Finding the right biaxial strain in the (001) plane for a chosen strain normal to the plane in Pt2Ru2Si3Ge (Pm)

The goal is a strain normal to the plane of −1.47 % for Pt2Ru2Si3Ge (Pm), give or take 0.30 %. The question is what biaxial strain in the (001) plane gets there. We use PBEsol calculations in SIESTA 5.4.2 to find out. Runs were possible at a fixed set of settings only. These were -3, -1.5, +1.5 and +3 %.

A first calculation at −3 % gives 2.83 %.

The current value is too high. Here the physics helps, since a crystal that is stretched in a plane usually gets thinner across it. The next setting is therefore −1.5 %. It gives 1.36 %.

A linear estimate from the last two results points to about +1.4 %. We run the closest setting, +1.5 %, and get −1.32 %.

That meets the target of −1.47 %, so the search is over.

All of these runs are collected in the table below. They appear in the order they were made.

| strain (%) | normal strain (%) |
|---|---|
| −3 | 2.83 |
| −1.5 | 1.36 |
| 1.5 | −1.32 |